The question addressed here is at which share of Br replaced by Cl the band gap of MgBr2 (CdI2 type) reaches 5.2 eV, within 0.1 eV, and calculations with GPAW at the PW91 level are used to answer it. The geometries entering these calculations stem from an earlier relaxation with PBE+D3(BJ). In practice this question can only be addressed at 0, 25, 75 and 100 %, since these are the only settings at which runs are possible.

The opening run is made at 25 % and returns 4.6 eV. The result falls short of the target, but one run alone does not reveal which way to move, so a further calculation at 100 % follows and gives 5.6 eV. A straight line through the last two runs reaches the target at about 70 %, and the nearest available setting, 75 %, gives 5.0 eV. The search thus closed without success. Between the adjacent settings 75 % and 100 % the result passes through the target of 5.2 eV, yet neither of them lies within the tolerance. The nearer is 75 %, which gives 5.0 eV, and linear interpolation between the two results points to a setting of about 83 %.